Goal: among 11 crystals of space group P4/mmm that contain gold, find one with a Fermi velocity of 4.882 ×10⁵ m/s within 0.300 ×10⁵ m/s. The Fermi velocity is computed with PBEsol in GPAW 26.7.0 for one candidate after another. I collected the volume per atom of the candidates from earlier calculations in the following table.

```
candidate  volume per atom (Å³)
TiCu2Au                    14.1
AuBi                       23.0
MnZn2Au                    14.1
V2FeAu                     13.5
GaFe2Au                    13.6
AuPd                       15.9
BaMnAu2                    22.0
InAu2Sn                    20.7
Li2TiAu                    15.4
Ga2FeAu                    14.1
GaAuTeSe                   22.1
```

For crystals of space group P4/mmm that contain gold, earlier results link a larger volume per atom to a higher Fermi velocity in most cases. That guided which candidate I took.

I began with TiCu2Au. Its Fermi velocity comes out as 2.574 ×10⁵ m/s. Below the target, so next comes AuPd, whose volume per atom is larger at 15.9 Å³. It gives 4.972 ×10⁵ m/s. This is the crystal I was looking for, so the search ends here.